The aim is to find the pressure at which InF3 (R-3c) has a volume per atom of 13.1 Å³, to within 0.1 Å³. The runs use r2SCAN in VASP. The choice is limited to 0, 4, 8 and 12 GPa. Settings in between can't be run.

The search begins at 0 GPa, with a result of 14.6 Å³. We are too high at the moment. Since pressure lowers the volume per atom, 4 GPa is the sensible next step. It comes out at 13.1 Å³. Close enough to the target of 13.1 Å³. The search ends after two runs.